## Finding the share of Si replaced by Sn at which Si3N4 (P6_3/m) reaches a set formation energy

For Si3N4 (P6_3/m) I look for the share of Si replaced by Sn that brings the formation energy to 0.24 eV/atom, give or take 0.07 eV/atom, using HSE06 in VASP 6.6.1. Runs are possible at 0, 16.7, 83.3 and 100 % only, so I have to work with those points.

I start at 83.3 %, which gives 0.10 eV/atom. The value is below the target, but one point is not enough to know which way to go. At 100 % I get 0.27 eV/atom. That is within the tolerance, so I stop here after two runs. For exactly 0.24 eV/atom, interpolation between the runs gives a setting of about 97.1 %.